The aim of this part of the work was to locate the biaxial strain in its plane for which the electron affinity of MoO3 (single layer) equals 6.74 eV within a tolerance of 0.01 eV. The calculations were carried out with PBEsol in Quantum ESPRESSO. Since runs are possible only at 0, +0.75, +1.5 and +2.25 %, the answer is restricted to these values.

An initial calculation at 0 % yields 6.82 eV.

With the first run at the edge of the range giving too high a value, the search could continue in one direction only, and the run at +0.75 % then gave 6.74 eV. This value lies within the tolerance, so the search was complete after two runs.